Among 12 crystals that contain cadmium, we look for a bulk modulus of 71.5 GPa within 1.0 GPa. Candidates are run one after another, with PET-OMat-S in UPET 0.3.1.

The table lists the mean nearest-neighbour distance of each candidate from earlier calculations.

```
candidate      structure  mean nearest-neighbour distance (Å)
Cd6Te4SeS             Cm                               2.7290
Y3TiCd5Si6          P31m                               2.6707
ZnCdHg4S6             Cm                               2.4910
CdCo2Sb2P6O24        R-3                               1.6145
MgZnCd2Te3Se        Pmm2                               2.6859
MgCd3S4            P-43m                               2.5109
Cd2BiAsSe6          P31m                               2.6717
CdCuSe2              R3m                               2.4814
Zn2Cd9HgS12           Cm                               2.4919
VCrCd2Pt2            R3m                               2.6041
Zn6Cd2Te2SeS5       Cmm2                               2.4574
Cd4HgSe4S            R3m                               2.6554
```

Among crystals that contain cadmium, mean nearest-neighbour distance and bulk modulus mostly move in opposite directions: a larger mean nearest-neighbour distance tends to mean a lower bulk modulus. This guides our choice.

We start with MgZnCd2Te3Se, which gives 38.2 GPa.

Below target. Zn6Cd2Te2SeS5 has a smaller mean nearest-neighbour distance, 2.4574 Å, and gives 54.6 GPa.

That falls short. A smaller mean nearest-neighbour distance should help, so we take CdCo2Sb2P6O24 with 1.6145 Å. It yields 71.1 GPa.

This crystal is the one we were looking for.